Using GPAW 26.7.0 and PBEsol, the electron affinity is calculated for candidates from a set of 10 films that contain sulfur, one at a time, until a value within 0.070 eV of 3.911 eV is found. Earlier calculations give the following values of band gap for the candidates.

| candidate | crystal structure | film | band gap (eV) |
|---|---|---|---|
| Hg3Te2S(11-20) | P3m1 | 4.5 Å | 1.3 |
| Ag2SO4(010) | Fddd | 5.7 Å | 1.4 |
| ZnS(11-20) | wurtzite | 7.6 Å | 2.7 |
| WSnTe2S2(110) | Imm2 | 5.4 Å | 0.5 |
| GaCuS2(11-20) | P3m1 | 5.6 Å | 0.8 |
| SrSnS3(010) | Pnma | 3.9 Å | 2.6 |
| HfSO(001) | P2_13 | 8.5 Å | 2.1 |
| CaS(001) | rock salt | 5.6 Å | 2.6 |
| GeSnS2(010) | Cm | 3.9 Å | 1.1 |
| InBiS3(010) | P2_1/m | 5.8 Å | 1.1 |

Selection rule, valid for films that contain sulfur: a larger band gap mostly indicates a smaller electron affinity, according to earlier results. The first candidate is ZnS(11-20). Its electron affinity is 3.498 eV. To raise the result, HfSO(001) is chosen, whose band gap is smaller (2.1 eV). Its value is 3.076 eV. The result for HfSO(001) moved away from the target, contrary to the rule of thumb. Band gap therefore does not determine the outcome alone. The search continues. Since the value falls short of the target, the search moves to a smaller band gap. Hg3Te2S(11-20), at 1.3 eV, gives 3.888 eV. The value lies within the tolerance around the target of 3.911 eV, so this crystal is the one sought.